The question here concerns PbTe (rock salt): what pressure brings its change in volume per atom to −2.2 %, give or take 0.2 %? Calculations with r2SCAN, carried out in GPAW, provide the answer. In answering it, we can draw only on calculations at 0.5, 1, 1.5 and 2 GPa, the settings at which runs are possible.

The first run, at 1.5 GPa, gives −3.2 %. Because the value falls short of the target and one point alone does not reveal the trend, we add a run at 0.5 GPa, which yields −1.2 %. The linear estimate based on the two most recent runs is about 1.00 GPa. Since 1 GPa is the nearest setting available, we calculate there and find −2.2 %. Since this is within the tolerance, no further runs are needed, and the search ends after three runs.